The search covered 11 point defects in crystals that contain phosphorus, and the aim was a change in volume per atom of 2.612 %, within 0.100 %. The change in volume per atom was obtained for each candidate in turn with SevenNet-l3i5+D3(BJ) in SevenNet 0.13.0. Values of the distance to the site's neighbours, known for each candidate from earlier work, are given in the table below.

<table>
<tr><th>candidate</th><th>crystal structure</th><th>defect</th><th>mean distance to neighbours (Å)</th></tr>
<tr><td>BP</td><td>I-4m2</td><td>Si-doped, +1.6% biaxial strain in the (001) plane, cell of 32 atoms</td><td>2.034</td></tr>
<tr><td>Cu3PS4</td><td>Pmn2_1</td><td>Sb-doped, cell of 32 atoms</td><td>2.521</td></tr>
<tr><td>Zn3P2</td><td>P4_2/nmc</td><td>Sb-doped, cell of 40 atoms</td><td>2.656</td></tr>
<tr><td>B3PN2</td><td>R32</td><td>O-doped, cell of 36 atoms</td><td>1.482</td></tr>
<tr><td>CdSnP2</td><td>I-42d</td><td>Ag-doped, cell of 32 atoms</td><td>2.508</td></tr>
<tr><td>CdPSe3</td><td>R-3</td><td>12.5% S</td><td>2.253</td></tr>
<tr><td>CaP</td><td>P-62m</td><td>Pb-doped, cell of 36 atoms</td><td>2.531</td></tr>
<tr><td>AlGa2SbP2</td><td>Imm2</td><td>Fe-doped, −2.25% biaxial strain in the (001) plane, cell of 30 atoms</td><td>2.331</td></tr>
<tr><td>Al2PN</td><td>Cm</td><td>C-doped, cell of 36 atoms</td><td>2.016</td></tr>
<tr><td>AlPS4</td><td>P222</td><td>F-doped, cell of 24 atoms</td><td>2.342</td></tr>
<tr><td>NaSrIn3P4</td><td>P-43m</td><td>Cd-doped, cell of 36 atoms</td><td>2.564</td></tr>
</table>

The selection was guided by earlier results for point defects in crystals that contain phosphorus, in which the change in volume per atom was mostly larger where the distance to the site's neighbours was larger.

The search began with Cd-doped NaSrIn3P4, which gave 0.410 %. Too low a value led to Sb-doped Zn3P2, whose distance to the site's neighbours of 2.656 Å was larger. The calculation gave 2.696 %. This crystal matched the target, and the search was complete after two runs.